Target: a lattice parameter a of 3.412 Å for NbCrSe4 (single layer), within 0.006 Å. Parameter: share of Se replaced by S. Method: PBEsol in GPAW. Settings other than 0, 25, 50, 75 and 100 % cannot be run.

The search starts at 25 %, with a result of 3.379 Å. Too low. With a single point the direction is undetermined, so 0 % is tried next and gives 3.416 Å.

This meets the target of 3.412 Å within the tolerance, and the search stops here. Interpolated between the calculated settings, the point at which the value equals 3.412 Å lies at about 2.7 %.